At what biaxial strain in the (111) plane does the strain normal to the plane of Cd4Te3Se (P-43m) come to 1.35 %, give or take 0.30 %? This search answers the question with PBE+D3(BJ) calculations run in CP2K. Runs are available at -3, -1.5, +1.5 and +3 % and at no other settings.

At +3 %, the starting point, the calculation yields -2.70 %. The value obtained so far is too low. Since a crystal that is stretched in a plane usually gets thinner across it, the next run uses +1.5 %, which gives -1.41 %. The linear estimate from the last two runs is about -1.7 %. The nearest setting we can use is -1.5 %, and it gives 1.38 %. That is within the tolerance, and the search stops here, after three runs in total.